Using SIESTA at the AM05 level, we searched for the biaxial strain in its plane giving TaNbPdS6 (single layer) a work function of 5.53 eV, within 0.01 eV. Before the calculations, the structures were relaxed using PBEsol. Calculations can only be run at the following settings: 0, +1, +2 and +3 %.

At 0 % the result is 5.49 eV. Starting from an extreme setting gave a value below the target. That leaves only the settings on one side, and +1 % comes next, at 5.51 eV. A straight line through the last two runs reaches the target at about +2.0 %. The nearest available setting is +2 %, which gives 5.53 eV. That meets the tolerance, and the search finishes after three runs.

All runs are collected in the following table, in the order in which they were performed.

| strain (%) | work function (eV) |
|---|---|
| 0 | 5.49 |
| 1 | 5.51 |
| 2 | 5.53 |